Question: which of 15 crystals of space group Amm2 has a Debye temperature of 145.4 K, within 20.0 K? The Debye temperature is calculated for one candidate at a time with PET-OMat-S in UPET 0.3.1. Known values of the mean nearest-neighbour distance, from earlier calculations, are as follows.

| candidate | mean nearest-neighbour distance (Å) |
|---|---|
| Al4PN3 | 1.9753 |
| Al5CoNi2PtRu | 2.5147 |
| Hg4TeSeS2 | 2.6601 |
| NbWMoC3 | 2.2095 |
| RbKBaSr5 | 4.3132 |
| TaNbMoP3 | 2.5102 |
| TaCr2WP4 | 2.3829 |
| Ni3Pd2IrSi3 | 2.3483 |
| Sr4In2PN | 2.8480 |
| In7Au4Bi | 2.8846 |
| Al3NiPtMo | 2.6119 |
| TiTaNb2Rh4 | 2.6723 |
| La2Ni4SiGe3 | 2.5162 |
| Zr3V2MoSi3 | 2.6175 |
| Co3Cu3Sn2 | 2.5737 |

For crystals of space group Amm2, earlier results link a larger mean nearest-neighbour distance to a lower Debye temperature in most cases. The choice of candidates follows that trend. Run 1: Sr4In2PN, with 193.5 K. Next, In7Au4Bi, picked for its larger mean nearest-neighbour distance of 2.8846 Å because the last value was too high. It returns 135.6 K. Target of 145.4 K met. This crystal is the one the search was after.